The aim was to find the biaxial strain in the (0001) plane at which the band gap of HfSeS (P3m1) reached 0.731 eV, within 0.020 eV. Calculations with PBE in Quantum ESPRESSO were used to answer this. All structures used here had been relaxed beforehand with PBE+D3(BJ). Only the settings -1, 0, +1 and +2 % were available for the runs.

The first run, at 0 %, gave 0.550 eV. As the value fell short of the target and one run could not show the direction, a second run was made at −1 %. It returned 0.393 eV. Following a straight line through the last two points, the target was expected at about +1.2 %. The next run, at +1 %, gave 0.700 eV. The previous step moved in the right direction without reaching the target, so the search continued at +2 %, which gave 0.744 eV. The tolerance was met at this point, and the search ended.